Solution: picking one of the crystals that contain niobium with a set formation energy

From 9 crystals that contain niobium, find one with a formation energy of -0.723 eV/atom, to within 0.060 eV/atom. Candidates are calculated singly with HSE06 in the unnamed code. Known in advance is the mean atomic mass of every candidate:

```
candidate  structure  mean atomic mass (u)
Li2TaNbO6         R3                 38.37
TaNb3CN3        P3m1                 64.21
TaNbAg2O6         R3                 58.56
Ta5NbN6        P-62m                 90.14
NbMo2N3       P6_322                 54.47
TaNbH2O6          R3                 37.19
TaNb5N6        P-62m                 60.79
NbMo       CsCl type                 94.43
NbMoN2         P-31m                 54.22
```

Guide for the choice: in earlier results for crystals that contain niobium, the formation energy is mostly higher where the mean atomic mass is higher. The first candidate is NbMo2N3, with a formation energy of -0.616 eV/atom. Since the value is too high, the search moves to a lower mean atomic mass. The choice is NbMoN2 (54.22 u), which gives -0.737 eV/atom. That matches the target of -0.723 eV/atom, and the search stops after two runs.